The question to be answered is at which biaxial strain in the (0001) plane the minimum direct gap of CdHgC2O6 (R-3) reaches 2.34 eV, within 0.02 eV. It is answered by calculations with PW91 in SIESTA 5.4.2. Prior to these calculations, each crystal structure was relaxed with PBE. Calculations can be carried out at the following settings only: 0, +1.5, +3 and +4.5 %.

First, the calculation is carried out at +4.5 %. The result is 2.18 eV. The first run was made at the extreme setting, and the value obtained is too low. Only settings on one side remain, so +3 % is taken next. It gives 2.35 eV. The result agrees with the target within the tolerance, so the search is stopped after two runs.